Screening crystals of space group I-4 for a given band gap

Using GPAW 26.7.0 with HSE06@PBE, we calculate the band gap of one candidate at a time until one of the 12 crystals of space group I-4 comes within 0.20 eV of 1.78 eV. Keep in mind that the structures were not relaxed with the same method: the relaxation was done with PBEsol. We do know one thing in advance: the mean atomic mass of each candidate, listed below.

\begin{tabular}{lr}
\hline
candidate & mean atomic mass (u) \\
\hline
Li2LuYF8 & 35.81 \\
YTaSi2O8 & 37.83 \\
GaNO4 & 24.62 \\
Al4Sb2AsP & 57.17 \\
Zn4SnO5 & 46.02 \\
Al2Ga5InP8 & 47.82 \\
Zr2HfSiO8 & 43.08 \\
Al5AsP4 & 33.37 \\
YNbGe2O8 & 37.92 \\
BaSrMo2O8 & 45.40 \\
Al5As4P & 46.56 \\
AlGa4N5 & 37.59 \\
\hline
\end{tabular}

Earlier results for crystals of space group I-4 show that those with a higher mean atomic mass mostly have a smaller band gap. We use this to guide the choice.

The first candidate is Al2Ga5InP8, and its band gap comes out as 2.28 eV. The result is above the target, so the next candidate should have a higher mean atomic mass. We take Al4Sb2AsP, whose mean atomic mass is 57.17 u, and get 1.75 eV. This result agrees with 1.78 eV within the tolerance, and the search ends with this crystal after two runs.